Using LDA in the unnamed code, we look for the biaxial strain in the (001) plane that brings the volume per atom of AlInP2 (P-4m2) to 22.46 Å³, within 0.03 Å³. Keep in mind, though, that runs are possible at -0.8, 0, +0.8 and +1.6 % and nowhere in between.

The first run is at 0 %, and it comes out at 22.22 Å³. The value so far is too low, and since stretching a crystal usually gives it more volume, the next setting to try is +0.8 %, which gives 22.37 Å³. Drawing a straight line through the last two points puts the target near +1.28 %, so we go to +1.6 %, the closest available setting, and get 22.52 Å³. No available setting reaches the target. Between +0.8 % and +1.6 %, which are neighbours, the results straddle 22.46 Å³ without either landing within the tolerance. The closer result belongs to +1.6 %, at 22.52 Å³, and if we draw a straight line between the two points, the target falls at about +1.28 %.